Finding the pressure that gives GaInSbAs (C2/m) a desired volume per atom

We next determine the pressure that gives GaInSbAs (C2/m) a volume per atom of 21.838 Å³, within 0.090 Å³, through a series of PET-OMAD-S calculations in UPET 0.3.1. Runs are available at 0, 2, 4 and 6 GPa and at no other settings.

The first run, at 0 GPa, gives 22.500 Å³. The value so far is too high. Since pressure lowers the volume per atom, the next run moved to 2 GPa, which gave 21.822 Å³. This is close enough to 21.838 Å³ to satisfy the tolerance, and the search stops at this point.